### Finding a crystal with a chosen formation energy among crystals that contain scandium

The task is to find, among 15 crystals that contain scandium, one with a formation energy of -2.183 eV/atom (within 0.100 eV/atom). Candidates are calculated one by one using PBE+U in VASP.

The mean atomic mass of every candidate is already known and listed below.

```
candidate   structure  mean atomic mass (u)
Ba2ScFeO5        Imma                 50.61
ScCo2BiO6          R3                 46.78
ScMnO3         P6_3cm                 29.58
Ba3ScCoO6        R-3c                 55.62
Sc2Fe4O9       P2_1/c                 30.49
ScV4Cu3O12       C2/m                 31.57
ScMnAgO4       Pmc2_1                 38.82
LiScNiF6         P321                 24.95
Sc2CrO5        Cmc2_1                 27.74
ScMnGe2O7        Cmme                 32.47
ScZnCr3O8      P6_3mc                 30.33
CsScFe2F10       Pmma                 34.25
Sc3MnO6        Cmc2_1                 28.58
Gd3Sc8Ru4       Fm-3m                 82.38
Eu3ScBi5         Cmcm                171.75
```

We can use a trend seen before in crystals that contain scandium: a higher mean atomic mass mostly comes with a higher formation energy. It points to the next candidate. First up is ScZnCr3O8, with a formation energy of -2.429 eV/atom. The last result sits below the target. Next comes ScMnAgO4, with its higher mean atomic mass of 38.82 u, and it gives -2.203 eV/atom. This crystal meets the target, and we stop.